### Setting the minimum direct gap of Mg3Hf2O7 (Cmc2_1) by biaxial strain in the (001) plane

Target: a minimum direct gap of 6.3 eV for Mg3Hf2O7 (Cmc2_1), within 0.1 eV. Setting: biaxial strain in the (001) plane. Method: PBE0@PBE in GPAW 26.7.0. The geometries come from an earlier relaxation with r2SCAN. Runs can be done only at 0, +1.5, +3 and +4.5 %, and at no other settings.

We start at 0 %, which gives 7.0 eV. Run one used an extreme setting, and its value was too high. That leaves settings on one side only, and +1.5 % comes next, giving 6.7 eV.

Using a straight line through the two latest runs, the estimate is about +3.5 %. The nearest setting available is +3 %. Result: 6.3 eV. This is close enough to 6.3 eV, and the search ends.